Using PBEsol in Quantum ESPRESSO, we look for the share of Cs replaced by K at which the Young's modulus of CsF (rock salt) comes to 47 GPa, with a tolerance of 1 GPa. Our runs are limited to the settings 0, 25, 75 and 100 %.

We begin with a run at 75 %, which gives 38 GPa.

This is too low, and one run does not show which way to move, so we make a second run at 100 %. It gives 47 GPa. The result falls within the tolerance, so no further run is needed.